**A search of crystals that contain zinc for a specified minimum direct gap**

Among 12 crystals that contain zinc, one is sought whose minimum direct gap equals 1.161 eV within 0.100 eV. The candidates are calculated one after the other with PBE in FLEUR MaX-R8.1. All calculations use crystal structures that had previously been relaxed with PBEsol. The following table gives the mean atomic mass of all candidates, as known beforehand.

| candidate | structure | mean atomic mass (u) |
|---|---|---|
| Sr2Zn3As2O2 | I4/mmm | 61.5 |
| MgZn3S4 | P3m1 | 43.6 |
| MgZnSe2 | R-3m | 61.9 |
| Zn4S3O | Cm | 46.7 |
| Zn4Te3Se | P-4m2 | 90.4 |
| Zn2SeS | P3m1 | 60.4 |
| Ca2ZnN2 | I4/mmm | 34.7 |
| MgZnSe2 | P3m1 | 61.9 |
| Zn2HgTe2Se | I-4m2 | 110.9 |
| Mg3Zn2O5 | I4/mmm | 28.4 |
| ScZn2Al3O8 | R-3m | 27.5 |
| Zn2PI | P3m1 | 72.2 |

Among crystals that contain zinc, the minimum direct gap has in earlier results mostly fallen as the mean atomic mass rises, and the search is guided accordingly. The first candidate is MgZnSe2 (R-3m), whose minimum direct gap comes out as 0.690 eV. The result lies below the target. The next choice is therefore Zn4S3O, whose mean atomic mass of 46.7 u is lower. Its result is 0.805 eV. Since the value is too low, a candidate with a lower mean atomic mass is chosen, namely Ca2ZnN2 (34.7 u). The calculation gives 1.086 eV. The calculation for Ca2ZnN2 gives 1.086 eV, which lies within the tolerance. The search therefore ends after three runs.